## Screening crystals of space group P-3m1 for a chosen longitudinal speed of sound

Which of 13 crystals of space group P-3m1 has a longitudinal speed of sound of 6.718 km/s, within 0.100 km/s? I calculated the longitudinal speed of sound with PET-OMat-S in UPET, one candidate at a time. The following table shows, for every candidate, the mean nearest-neighbour distance known from earlier calculations.

| candidate | mean nearest-neighbour distance (Å) |
|---|---|
| ZnFeTe2 | 2.6519 |
| CoPtRuSi6 | 2.3678 |
| Ni2RuGe6 | 2.4924 |
| SrCa2As2 | 3.0077 |
| TaRuN2 | 2.1686 |
| HfNbN2 | 2.2363 |
| Hf8Al4CN3 | 2.4263 |
| TiCrAlC | 2.1948 |
| CrNiP2 | 2.3108 |
| CoRu2Si6 | 2.3760 |
| Sc2ZrN3 | 2.2630 |
| CaMg2P2 | 2.6643 |
| TiV2Fe3 | 2.4838 |

I relied on a trend seen in earlier results for crystals of space group P-3m1: where the mean nearest-neighbour distance is larger, the longitudinal speed of sound mostly falls.

For the first candidate, TiCrAlC, the longitudinal speed of sound is 7.903 km/s. That is too high, so I turned next to a crystal with a larger mean nearest-neighbour distance: CoRu2Si6, whose mean nearest-neighbour distance is 2.3760 Å. It gives 6.256 km/s. A straight line through the last two results puts the target at a mean nearest-neighbour distance of about 2.3252 Å. Of the remaining candidates, CrNiP2 comes nearest, at 2.3108 Å. It gives 6.672 km/s. I therefore take this crystal as the answer to the search, after three runs in total.